I looked for the share of Cd replaced by Zn at which the transverse speed of sound of CdS (zinc blende) hits 2.109 km/s (tolerance 0.050 km/s), using PBEsol in Quantum ESPRESSO. Runs are only available at 0, 25, 50, 75 and 100 %.

I started at 75 % and got 2.531 km/s. Too high. With one point the direction is unclear, so a second run at 50 % gives 2.288 km/s. A straight line through the last two runs reaches the target at about 32 %. The nearest available setting is 25 %, which gives 2.085 km/s. This is within the tolerance, and the search is done.

Every run above is in the table below, in the order it was made.

\begin{tabular}{lr}
\hline
share replaced (\%) & transverse speed of sound (km/s) \\
\hline
75 & 2.531 \\
50 & 2.288 \\
25 & 2.085 \\
\hline
\end{tabular}